# AlSb (zinc blende): band gap controlled by strain along [111] under uniaxial stress

To locate the strain along [111] under uniaxial stress that brings the band gap of AlSb (zinc blende) to 1.12 eV (tolerance 0.01 eV), we carried out a series of PBE+D3(BJ) calculations with PySCF 2.15.1. The structures entering these calculations had been optimized with PBEsol. Calculations are available only at the following settings: 0, +0.75, +1.5 and +2.25 %.

The search started at +1.5 % with a result of 1.16 eV.

This is too high, and since the direction of change is not yet known, a second run was made at +0.75 %. It gives 1.19 eV.

From a linear estimate based on the last two runs, the target should be reached near +2.50 %. The run at +2.25 %, the nearest available setting, gives 1.12 eV.

The result is within the tolerance, so no further runs were required.